Matching a set density within a group of crystals of three elements

The search looks among 9 crystals of three elements for one with a density of 5.771 g/cm³, within 0.400 g/cm³. Each candidate is calculated in turn with r2SCAN+SOC in the unnamed code.

The mean atomic mass is already available for each candidate. It is shown in the table.

```
candidate  structure  mean atomic mass (u)
Zr3NbC4         Cmmm                 51.83
HfTiO4        I4_1/a                 48.39
Zr2TaGe6        C222                 88.80
BaGa3Cu         I4mm                 82.01
Ta2HgMo      Heusler                164.61
TaVGe         P4/nmm                101.51
TaAl2W5        P-4m2                144.26
AgTcO4        I4_1/a                 44.81
TaNbP2          Pmma                 83.95
```

The search was guided by earlier results for crystals of three elements. In these, the density is mostly higher where the mean atomic mass is higher.

The search starts with TaVGe. The result is 11.124 g/cm³. This exceeds the target. HfTiO4 is chosen next, since its mean atomic mass of 48.39 u is lower. The result is 7.577 g/cm³. The value is too high. The search moves to a lower mean atomic mass. AgTcO4, with 44.81 u, gives 5.525 g/cm³. This crystal is the one sought. The search needed three runs in total.